# The biaxial strain in the (100) plane that brings Sr2CuWO6 (I4/m) to a chosen strain normal to the plane

This search looks for the biaxial strain in the (100) plane that gives Sr2CuWO6 (I4/m) a strain normal to the plane of 1.22 %, within 0.10 %. Each run is a calculation with PBEsol in CP2K 2026.2. Runs were possible at a fixed set of values, namely -1.5, -0.75, +0.75 and +1.5 %.

A first run at -0.75 % returns 0.60 %. The value stands too low at this point. Because a crystal that is stretched in a plane usually gets thinner across it, the right move is clear. The search goes to -1.5 %. There it finds 1.24 %. This meets the target closely enough, and the search ends. Interpolation between the runs suggests that -1.477 % would give exactly 1.22 %.